# NiPt3Si3Ge (Pm): finding the pressure that gives a wanted mean nearest-neighbour distance

The question is which pressure gives NiPt3Si3Ge (Pm) a mean nearest-neighbour distance of 2.367 Å, within 0.001 Å. It was answered by calculations with PBEsol in VASP. Bear in mind that we can only look at 0, 2.5, 5 and 7.5 GPa, since those are the settings for which runs can be done here.

The first run, at 0 GPa, gives 2.380 Å. The value so far is too high. Since pressure usually brings the atoms closer together, the next setting to try is 5 GPa, which gives 2.367 Å. The search is finished: the result lies within the tolerance, reached in two runs.